The aim is to find the biaxial strain in its plane at which the maximum zone-centre phonon frequency without LO shift of TaS2 (single layer) reaches 397.7 cm⁻¹, to within 0.7 cm⁻¹. The maximum zone-centre phonon frequency without LO shift is calculated with PBEsol in VASP. Calculations are available only at the following settings: -2.4, -1.2, 0, +1.2 and +2.4 %.

The first setting tried is +1.2 %, and the value there is 390.2 cm⁻¹.

That falls short of the target, but one point alone does not indicate which way to go. A second run at -1.2 % gives 397.4 cm⁻¹. This is within the tolerance, and the search ends after two runs.